**Selection from films that contain tin by work function**

Among 11 films that contain tin, a crystal with a work function of 4.0 eV, within 0.1 eV, was sought. The work function was calculated for one candidate at a time with PBE in the unnamed plane-wave code. Earlier calculations give the following values of the mean nearest-neighbour distance for the candidates.

| candidate | crystal structure | film | mean nearest-neighbour distance (Å) |
|---|---|---|---|
| SiGe2Sn3C6(010) | Cm | 5.1 Å | 1.888 |
| In2Sn(110) | – | 15 Å, Sn at the surface | 3.333 |
| Si4Ge4SnC(100) | Imm2 | 5.7 Å | 2.264 |
| Si2Ge3Sn2C(010) | Cm | 7.8 Å | 2.235 |
| Sn3Bi2(0001) | P-3m1 | 21.0 Å | 3.140 |
| CuAuSn8(100) | C222 | 6.7 Å | 2.779 |
| AuPtSn2(11-20) | P-3m1 | 8.6 Å | 2.729 |
| Ba4CdHgSn2(10-10) | R-3m | 3.5 Å | 3.367 |
| Zr2SnC(11-20) | P6_3/mmc | 5.1 Å | 2.401 |
| Au9HgSn2(100) | C2 | 8.7 Å | 2.804 |
| SnPbTe2(010) | C2/m | 6.9 Å | 3.140 |

For films that contain tin, earlier results indicate that the work function tends to be smaller when the mean nearest-neighbour distance is larger. This was used to select the next candidate.

First, Au9HgSn2(100) was calculated. The result is 4.5 eV. The result is too high. The next candidate, Sn3Bi2(0001), has a larger mean nearest-neighbour distance (3.140 Å) and gives 4.0 eV. The result matches the target of 4.0 eV within the tolerance, so this is the crystal sought.